Suppose we need Ge7Sn (Cm) with a lattice parameter c of 7.186 Å, within 0.004 Å. Which pressure achieves this? Calculations with PBE in CP2K will tell. Calculations are available only at the following settings: 0, 0.5, 1 and 2 GPa.

The first run, at 0 GPa, gives 7.227 Å.

Recall that pressure usually shortens the lattice parameters. The value so far being too high, the next run takes 1 GPa, and the result is 7.184 Å.

Here the result meets the target within the tolerance, and the search is complete after two runs.